The aim is to find which of 13 crystals of two elements has a cohesive energy of 1.712 eV/atom, within 0.080 eV/atom. The cohesive energy is calculated for one candidate at a time, with Hartree-Fock in VASP 6.6.1. Before these calculations, all structures were relaxed with AFQMC.

The table below gives the known mean atomic mass for every candidate.

```
candidate            mean atomic mass (u)
BeO (zinc blende)                   12.51
MgTe (rock salt)                    75.95
MgSe (rock salt)                    51.64
MgO (rock salt)                     20.15
Mg2C (antifluorite)                 20.21
MgO (zinc blende)                   20.15
MgO (CsCl type)                     20.15
CdSe (zinc blende)                  95.69
CdF2 (fluorite)                     50.14
ZnTe (zinc blende)                  96.49
PbF2 (fluorite)                     81.73
GaAs (zinc blende)                  72.32
MgSe (zinc blende)                  51.64
```

Earlier results for crystals of two elements show that those with a higher mean atomic mass mostly have a lower cohesive energy. This guides the choice of candidates.

The search starts with MgO (zinc blende), which gives 3.527 eV/atom.

Since the result is too high, MgTe is chosen next for its higher mean atomic mass of 75.95 u. It yields 1.778 eV/atom.

This value is within the tolerance. The search thus ends after two runs with this crystal.